The search concerns 16 crystals of space group P-62m, of which one with a shear modulus of 49.68 GPa (within 3.00 GPa) is wanted. Each shear modulus is calculated separately with PET-OMat-S in UPET. The table below lists the volume per atom of the candidates as known from earlier calculations.

| candidate | volume per atom (Å³) |
|---|---|
| VIrSi | 14.001 |
| Cs5AgSe3 | 48.099 |
| TiNbSi | 16.000 |
| Ti3Co3SiGe2 | 13.469 |
| YGaPt | 19.872 |
| TiNiSi | 13.174 |
| Mg10InPb | 23.519 |
| Zr6SiSnB | 19.782 |
| TiMoGe | 15.900 |
| Fe6SiGe2 | 12.326 |
| Hf5TiTe6 | 23.280 |
| LaNiAg | 21.055 |
| ZrHfAl2Au2 | 18.610 |
| Hf6Ga2W | 20.417 |
| ThIrPb | 23.921 |
| Zr3Ag4Ge2 | 18.853 |

Among crystals of space group P-62m, a lower shear modulus is mostly seen where the volume per atom is larger, according to earlier results. This guides the selection.

The search starts with Mg10InPb, giving 11.66 GPa. This is too low, so a crystal with a smaller volume per atom is taken next: Fe6SiGe2, with 12.326 Å³. It gives 50.46 GPa. This crystal matches the target of 49.68 GPa, and the search is stopped.